Which of 9 crystals of space group P2_1 has a band gap of 1.218 eV, within 0.200 eV? We calculate the band gap of one candidate at a time with revTPSS in VASP 6.6.1. All calculations start from crystal structures that PBEsol has already relaxed. The search can draw on the mean atomic mass, known for all candidates and listed below.

```
candidate,mean atomic mass (u)
SiO2,20
AlInBN3,32
Pt2Bi3Sb,190
SiGeN2O,29
Na3PSe2S2,40
CoPdSi2,55
CoIrSi2,77
Na3AsSe2S2,46
Pt2Bi3P,175
```

Among crystals of space group P2_1, a higher mean atomic mass mostly goes with a smaller band gap, according to earlier results. The search uses this to pick its next candidate.

1. For AlInBN3, the first candidate, the calculation returns 2.315 eV.
2. Since the value lies above the target, we choose CoPdSi2 for its higher mean atomic mass, 55 u. Its result is 0.000 eV.
3. The result falls short. The next candidate, Na3PSe2S2, has a lower mean atomic mass of 40 u and yields 1.658 eV.
4. Drawing a straight line through the latest two points, we expect the target at a mean atomic mass of about 44 u. Na3AsSe2S2, with 46 u, is the nearest choice and returns 0.995 eV.

The search rule and the data collected over four runs agree on where to look: a mean atomic mass between 40 u and 46 u. The list of untried candidates, however, holds nothing in that interval, and the search ends there. Of all the crystals tested, Na3AsSe2S2 comes closest, with 0.995 eV.